## Band gap of Mo2SeS3 (single layer) as a function of biaxial strain in its plane

For Mo2SeS3 (single layer), the band gap depends on the biaxial strain in its plane. This search finds the biaxial strain in its plane that gives a band gap of 1.616 eV, within 0.020 eV. The calculations are done with vdW-DF-cx in VASP 6.6.1. The available settings are limited to 0, +0.5, +1 and +2 %.

Run one uses +0.5 %. It yields 1.674 eV. The first value exceeds the target. To find the direction, a second run is made at +1 %. Its result is 1.619 eV. The result is close enough to the target. The search finishes after two runs.